**The maximum zone-centre phonon frequency without LO shift of RbCdSb (P4/nmm) as a function of biaxial strain in the (001) plane**

For RbCdSb (P4/nmm), the biaxial strain in the (001) plane is sought at which the maximum zone-centre phonon frequency without LO shift equals 136.9 cm⁻¹ within a tolerance of 0.6 cm⁻¹. The maximum zone-centre phonon frequency without LO shift is calculated with r2SCAN using VASP. Calculations are available only at -1.2, 0, +1.2 and +2.4 %.

Initially, a run is made at +2.4 %. It returns 132.4 cm⁻¹. A value that is too low at the very edge of the range leaves only one direction open. Accordingly, 0 % is tried next, with a result of 138.3 cm⁻¹. The target is now bracketed by the runs at 0 % and +2.4 %. A run at +1.2 %, between these two settings, gives 135.2 cm⁻¹. No available setting meets the target. The results for the adjacent settings 0 % and +1.2 % bracket 136.9 cm⁻¹, yet both fall outside the tolerance. The nearest result is that of 0 %, namely 138.3 cm⁻¹, and a straight line between the two results reaches the target at roughly +0.5 %.